**Finding the share of Se replaced by Te that gives PdPt3Se8 (R-3) the wanted longitudinal speed of sound**

I want to know at which share of Se replaced by Te the longitudinal speed of sound of PdPt3Se8 (R-3) comes to 3.545 km/s, within 0.020 km/s. To find out, I run MACE-MPA-0 calculations in MACE. I can only run the calculation at the following settings: 0, 37.5, 62.5, 87.5 and 100 %.

I start with a run at 87.5 % and obtain 3.332 km/s. The value is too low. With only one run I cannot tell in which direction to move, so I try 37.5 % next and obtain 3.540 km/s. This result lies within the tolerance of the target value, so no further run is needed.